Searching crystals that contain indium for a target band gap

Among 15 crystals that contain indium, we seek one with a band gap of 1.90 eV, allowing a deviation of 0.09 eV. Each candidate is calculated separately with LAK, using VASP. The table below shows the formation energy of every candidate, as known from earlier calculations.

\begin{tabular}{lrr}
\hline
candidate & structure & formation energy (eV/atom) \\
\hline
AlGaInAs3 & P3m1 & -0.4778 \\
Al2GaInN4 & Cm & -0.9283 \\
AlIn4Sb5 & R3m & -0.3036 \\
AlInSbP & P3m1 & -0.3755 \\
AlIn4As5 & R3m & -0.4583 \\
In2SbAs & Cm & -0.3598 \\
LuScIn2N4 & Cm & -0.9717 \\
InBP2 & R3m & 0.0662 \\
In3As2P & I-4m2 & -0.4555 \\
InP & zinc blende & -0.4724 \\
InAlN2 & R-3m & -0.4853 \\
GaIn3N4 & P3m1 & -0.2617 \\
GaInSb2 & P-4m2 & -0.2943 \\
In4SbAs3 & P-43m & -0.4019 \\
In5As4P & I-4m2 & -0.4539 \\
\hline
\end{tabular}

Earlier results for crystals that contain indium show that those with a higher formation energy mostly have a smaller band gap, and this guided the choice of candidates.

Calculating In3As2P first yields a band gap of 0.57 eV. The result is too low. A crystal with a lower formation energy is chosen next, namely LuScIn2N4, with -0.9717 eV/atom, and the calculation gives 1.87 eV. The calculation for LuScIn2N4 gives 1.87 eV, which meets the target, so the search ends here after two runs.